**Steering the mean nearest-neighbour distance of ZrNbP (Pnma) with the thickness of a film with (001) faces**

The goal is to find the thickness of a film with (001) faces at which the mean nearest-neighbour distance of ZrNbP (Pnma) comes to 2.5676 Å, give or take 0.0020 Å. The tool for this is PBEsol, run in Quantum ESPRESSO 7.5. Runs were possible at a fixed set of values, namely 4.1, 8.2, 12.4 and 16.5 Å.

At 16.5 Å, the first calculation yields 2.5720 Å. Starting at one end of the range gave a value above the target. The search can now only go in one direction. It continues with 12.4 Å. The result there is 2.5678 Å. It lies within the tolerance of the target. No further run is needed.